## On the biaxial strain in the (0001) plane required for a given volume per atom in GaBP2 (R3m)

The aim is to find the biaxial strain in the (0001) plane at which GaBP2 (R3m) has a volume per atom of 15.91 Å³, to within 0.05 Å³. Calculations were carried out with r2SCAN in GPAW 26.7.0. Runs can be carried out at -2, -1, 0, +1 and +2 % and at no other settings.

At -1 %, the initial calculation yields 15.79 Å³. The result up to this point is too low. Given that stretching a crystal usually gives it more volume, the setting 0 % is taken next, and it gives 16.05 Å³. The target of 15.91 Å³ lies between the results for -1 % and 0 %, which are neighbouring settings, but neither result falls within the tolerance. The closer of the two is -1 %, with 15.79 Å³. Linear interpolation between the two results places the target at about -0.5 %.